This section finds the biaxial strain in the (001) plane giving Ba2HfTiO6 (P4mm) a density of 7.31 g/cm³, within 0.01 g/cm³, using PET-OMAD-S calculations in UPET 0.3.1. No runs are provided outside the set -3.6, -2.4, -1.2 and 0 %.

At -2.4 %, the first calculation yields 7.52 g/cm³. The current value is too high. Since stretching a crystal usually lowers its density, the next setting is -1.2 %, which gives 7.42 g/cm³. A straight line through the last two runs reaches the target at about +0.1 %. The nearest available setting is 0 %, which gives 7.31 g/cm³. The result matches 7.31 g/cm³ within the tolerance. The search ends after three runs.